Adjustment of pressure to reach the required minimum direct gap of CdTe (zinc blende)

For CdTe (zinc blende), the pressure is varied until the minimum direct gap equals 0.983 eV within 0.010 eV. Each run is an LDA calculation in SIESTA. The accessible settings are limited to 0, 1, 2 and 4 GPa.

Run 1 at 1 GPa: 0.783 eV. This is below the target. One run does not show which direction to go, so a second run is made at 2 GPa. It gives 0.854 eV.

A straight line through the last two runs reaches the target at about 3.8 GPa. The nearest available setting is 4 GPa, which gives 0.990 eV. The target of 0.983 eV is met within tolerance, and the search stops here.